Let's find a crystal among 11 crystals that contain gallium whose Debye temperature is 456 K, within 10 K. We run UPET with PET-OMAD-S on one candidate at a time.

Each candidate's mean nearest-neighbour distance is already known from earlier calculations, and the table collects them:

```
candidate	structure	mean nearest-neighbour distance (Å)
Ga4As3N	P-43m	2.20
GaIn2P3	I-4m2	2.46
AlGa3In2P6	Cm	2.39
Al2GaInB2Sb6	C2	2.51
GaCdCu	Pmmm	2.55
Al4Ga3As2P5	R3m	2.38
Al3Ga3SbAs3P2	Cm	2.42
Sc4GaN5	C2/m	2.20
AlGa4Sb4As	Cm	2.58
Ga4AsPN2	P-42m	2.11
YAlGaN3	C2/m	2.07
```

Among crystals that contain gallium, earlier results show that a larger mean nearest-neighbour distance mostly comes with a lower Debye temperature. This guides which candidate we try next.

We begin with GaIn2P3. The calculation gives 316 K. This is below the target. The next crystal is Al4Ga3As2P5, whose mean nearest-neighbour distance of 2.38 Å is smaller. It gives 415 K. With the value below the target, Ga4As3N is tried next for its smaller mean nearest-neighbour distance of 2.20 Å. The result is 354 K. With Ga4As3N we actually got further from the target, which the rule of thumb didn't predict. Clearly the mean nearest-neighbour distance doesn't decide everything. As the result falls short of the target, YAlGaN3, with a smaller mean nearest-neighbour distance of 2.07 Å, is calculated next and gives 507 K. A straight line through the two latest results crosses the target at a mean nearest-neighbour distance of about 2.11 Å. So we pick Ga4AsPN2, with 2.11 Å, and get 462 K. This is the crystal we were looking for, so the search ends here.